We determine the biaxial strain in the (001) plane at which the band gap of TiGeO4 (I-4m2) reaches 4.11 eV to within 0.02 eV, using HSEsol calculations performed with VASP 6.6.1. Structural relaxation preceded the present calculations and was carried out with PBEsol. Calculations could be carried out only at -2.4, -1.2, 0, +1.2 and +2.4 %.

The first run, at 0 %, gives 4.02 eV. This value is too low, and since a single run does not indicate the direction of change, a second run is made at +2.4 %. It gives 3.90 eV. Since the previous step led away from the target, the next calculation is placed on the other side, at -1.2 %, yielding 4.11 eV. This falls within the tolerance, and the search is accordingly concluded.

The table below lists each of the runs discussed, in the order of execution.

| strain (%) | band gap (eV) |
|---|---|
| 0 | 4.02 |
| 2.4 | 3.90 |
| -1.2 | 4.11 |